The task is to find the share of Au replaced by Ag at which Au8Sn (I4/mmm) has a transverse speed of sound of 0.62 km/s, to within 0.03 km/s. The answer is sought through SevenNet-l3i5 calculations in SevenNet. Runs can be performed only at 25, 50, 87.5 and 100 %.

A first run at 87.5 % gives 1.15 km/s. The result lies above the target. To learn which way to go, a second calculation is made at 25 %, giving 0.61 km/s. This falls within the tolerance of the target, so the search ends.